A target volume per atom for NbAu2 (P6/mmm) and the biaxial strain in the (11-20) plane that yields it

At which biaxial strain in the (11-20) plane does the volume per atom of NbAu2 (P6/mmm) reach 16.6 Å³, within 0.1 Å³? We answer this with calculations using PET-MAD-S 1.6 in UPET 0.3.1. Only a fixed set of settings is available. These are -4.5, -3, -1.5 and 0 %.

The first run is at −4.5 %. It gives 16.3 Å³.

So far the result is too low. Since stretching a crystal usually gives it more volume, we move to −3 %. The result is 16.6 Å³.

The result agrees with 16.6 Å³ within the tolerance. The search ends after two runs.